AlGa3P4 (Amm2): adjusting pressure to reach a required change in volume per atom

The task is to find the pressure at which AlGa3P4 (Amm2) has a change in volume per atom of -3.55 %, to within 0.20 %. Calculations with SevenNet-l3i5, run in SevenNet 0.13.0, are used for this. Calculations are available only at the following settings: 1.5, 3, 4.5 and 6 GPa.

We begin at 4.5 GPa, which yields -5.07 %. The value is below the target. Since a single point gives no direction, a second run follows at 3 GPa. It gives -3.53 %. This is within the tolerance, so the search ends. By interpolation between the runs, the exact target of -3.55 % would lie at about 3.02 GPa.